We determine the biaxial strain in its plane at which the band gap of SnSe (single layer) reaches 0.739 eV, within 0.006 eV, using PW91 calculations in PySCF 2.15.1. All structures used here were relaxed beforehand with PBE. Calculations are available only at -0.75, 0, +0.75 and +1.5 %.

We begin at 0 %, which gives 0.784 eV. With the value too high and only one point available, the direction is unclear. A second run at +0.75 % gives 0.827 eV. A straight line through the two most recent points meets the target near -0.78 %. The run at -0.75 %, the nearest possible setting, yields 0.741 eV. The target of 0.739 eV is thus met within the tolerance, and the search stops here.